Here is the question. Which of these 8 crystals of space group R3 that contain palladium has an elastic constant C11 of 223.0 GPa, within 4.0 GPa? We calculate the elastic constant C11 one candidate at a time, with PET-MAD-S 1.6 in UPET 0.3.1. Earlier calculations already give the volume per atom for each candidate. The table shows them.

| candidate | volume per atom (Å³) |
|---|---|
| Cu3AuPd2Sn6 | 19.93 |
| Pd4SiSn3 | 17.87 |
| Al3Pd4Pb | 15.95 |
| Al3Pd4Sn | 15.41 |
| Al3GaPd4 | 14.49 |
| Cu3Au2PdSn6 | 20.36 |
| Ga3Pd4Si | 14.50 |
| CuPdSn2 | 19.53 |

Earlier results give us a hint for crystals of space group R3 that contain palladium. Those with a larger volume per atom mostly have a lower elastic constant C11. We let this guide the choice.

Take Cu3Au2PdSn6 first. It gives 111.9 GPa. The result is too low, so the next volume per atom should be smaller. Al3Pd4Sn has 15.41 Å³. It gives 214.5 GPa. Fit a line through the two latest results. It suggests a volume per atom of roughly 15.00 Å³. Among the rest, Ga3Pd4Si is closest with 14.50 Å³. That gives 196.8 GPa. With Ga3Pd4Si, we got further from the target. The rule of thumb did not hold here. The volume per atom clearly is not the whole story. We fell short. So we pick Al3GaPd4, which has a smaller volume per atom of 14.49 Å³. The result is 222.4 GPa. That is close enough to the target. This crystal is the one, and it took four runs to find.